Using PBE in VASP, the maximum zone-centre vibration frequency of CdTe (zinc blende) is calculated at several values of the share of Te replaced by Se until it comes to 136.8 cm⁻¹, within 2.0 cm⁻¹. The calculations are limited to 0, 25, 50, 75 and 100 %, and no other settings are possible.

Starting at 75 %, the value comes out as 164.2 cm⁻¹. The result lies above the target. To find the direction, a second point is calculated at 25 %. It gives 152.9 cm⁻¹.

The last step went the right way but not far enough, so the next run is at 0 %, further on. It gives 135.8 cm⁻¹. Since this lies within the tolerance, the setting is accepted and the search ends.